Identifying a crystal with a target maximum zone-centre phonon frequency without LO shift among crystals of space group P6_3/mmc

We sought, among 9 crystals of space group P6_3/mmc, a crystal with a maximum zone-centre phonon frequency without LO shift of 267.4 cm⁻¹ to within 20.0 cm⁻¹. Candidates were calculated one after another with PBE using GPAW 26.7.0.

As a starting point, the table below lists the volume per atom of each candidate as obtained in earlier calculations.

```
candidate,volume per atom (Å³)
NbC,13.151
Al,16.579
NaLiSe2,23.304
AuCl,30.379
NaLiTe2,29.722
InAgO2,15.275
TaC,13.211
AlC,11.604
VC,10.634
```

Earlier results establish a tendency within crystals of space group P6_3/mmc: those with a larger volume per atom mostly have a lower maximum zone-centre phonon frequency without LO shift. The candidates were chosen with this in mind. We began with Al, for which the maximum zone-centre phonon frequency without LO shift is 313.9 cm⁻¹. The value lies above the target. The next candidate, NaLiTe2, has a larger volume per atom of 29.722 Å³ and gives 176.8 cm⁻¹. Linear estimation from the two most recent results points to a volume per atom of about 21.037 Å³. Among the remaining crystals, NaLiSe2, with 23.304 Å³, is closest and gave 261.1 cm⁻¹. With the tolerance met, this crystal is identified as the one sought.